At which share of Mg replaced by Cd does the lattice parameter c of Mg2ZnO3 (P-3m1) come to 8.084 Å, within 0.030 Å? This was determined from MACE-MPA-0 calculations performed in MACE. Runs are available at 0, 25, 50, 75 and 100 % and at no other settings.

We began at 0 %, which yielded 7.405 Å. The result at the limiting setting was too low, which left a single direction open for the search. The value obtained with 25 % was 7.627 Å. A straight line through the last two points reaches the target at about 76 %. The nearest available setting is 75 %, which gave 7.957 Å. The last two results, joined by a straight line, point to about 94 %. A calculation at the nearest available setting, 100 %, gave 8.077 Å. The result is within the tolerance, and no further runs were needed. In total the search took four runs.